## Al2Co4Si3Ge (Cm): mean nearest-neighbour distance against pressure

Aim: find the pressure at which Al2Co4Si3Ge (Cm) has a mean nearest-neighbour distance of 2.285 Å, within 0.004 Å, using r2SCAN in VASP 6.6.1. Runs are possible only at 0, 5, 10 and 15 GPa.

A first run at 0 GPa yields 2.293 Å.

The value so far is too high. Since pressure usually brings the atoms closer together, the next run uses 5 GPa, which gives 2.275 Å. The results for 0 GPa and 5 GPa lie on either side of the target 2.285 Å, but neither is within tolerance. The closest is 0 GPa at 2.293 Å. A straight line between the two results reaches the target at about 2.2 GPa.